We determine the strain along [11-20] under uniaxial stress at which the volume per atom of Zn2CdSe3 (P3m1) reaches 24.755 Å³ to within 0.007 Å³, using PET-MAD-S 1.6 calculations in UPET. Runs are available exclusively at 0, +0.5, +1 and +1.5 %, and no intermediate settings were examined.

At +1 %, the first run returns 24.802 Å³.

The present value is too high. Because stretching a crystal usually gives it more volume, the appropriate next setting is +0.5 %, and this yields 24.753 Å³. The result agrees with 24.755 Å³ to within the tolerance, so the search ends here, after two runs in total.